Calculations with AM05 in SIESTA 5.4.2 were used to determine at which share of Si replaced by Pb the density of SiGe (zinc blende) came to 5.9 g/cm³, within 0.2 g/cm³. Runs could be performed only at 0, 25, 50, 75 and 100 %.

At 0 %, the first run gave 3.9 g/cm³.

At the outermost setting the value was too low. This left the settings on one side only, and of these 50 % was taken next. It gave 6.0 g/cm³.

This was within the tolerance, and the search ended there.

Interpolating between the runs, exactly 5.9 g/cm³ would have been reached at about 47.6 %.